To find the biaxial strain in the (0001) plane that gives HfSiC2 (P3m1) a volume per atom of 13.121 Å³ (within 0.010 Å³), I ran a series of SevenNet-l3i5+D3(BJ) calculations in SevenNet 0.13.0. Of all the settings one might want, only -1.6, -0.8, 0, +0.8 and +1.6 % can actually be computed.

The first calculation is at 0 % and yields 13.290 Å³.

The value so far is too high. Since stretching a crystal usually gives it more volume, the next setting to try is -1.6 %, which gives 13.126 Å³. That is within tolerance of the target, so the search stops here.